Pressure as a means to set the band gap of ZnS (P6_3mc)

This search seeks the pressure at which the band gap of ZnS (P6_3mc) equals 2.864 eV within 0.020 eV, computed with LDA in SIESTA. Calculations are available only at 0, 2, 4, 6 and 8 GPa.

The first run, at 4 GPa, gives 2.636 eV. The result lies below the target. To find the direction, we calculate at 8 GPa and obtain 2.854 eV. This meets the target: 8 GPa gives 2.854 eV, after two runs in total.